The net spin moment per atom of films that contain cobalt: a targeted search

Among 8 films that contain cobalt, a crystal is sought whose net spin moment per atom equals 1.3 μB to within 0.1 μB. Candidates are calculated one after the other with optB88-vdW in SIESTA. The table below gives, for each candidate, the density of states near the Fermi level from earlier calculations.

| candidate | crystal structure | film | DOS within 0.2 eV of the Fermi level (states/eV per atom) |
|---|---|---|---|
| CoNiCu(010) | Imm2 | 8.8 Å | 1.264 |
| Co10B3C2(101) | – | 8 Å, C at the surface | 1.183 |
| Co2B(101) | – | 8 Å, B at the surface | 1.221 |
| CoNi(10-10) | R-3m | 4.9 Å | 1.441 |
| Co3W2Si4(111) | – | 9 Å, W at the surface | 0.556 |
| TiCoCu(001) | – | 9 Å, Co at the surface | 0.973 |
| Fe2Co3Si4(111) | – | 9 Å, Fe at the surface | 0.375 |
| Co10B3P2(101) | – | 8 Å, P at the surface | 1.031 |

Within films that contain cobalt, earlier results show a larger net spin moment per atom mostly accompanying a higher density of states near the Fermi level, which guides the selection.

1. A first calculation for Co10B3P2(101) yields 0.6 μB.
2. The result lies below the target. Moving to a higher density of states near the Fermi level, the next candidate is CoNi(10-10), at 1.441 states/eV per atom, and it gives 1.3 μB.

Having reached the target after two runs, the search ends with this crystal.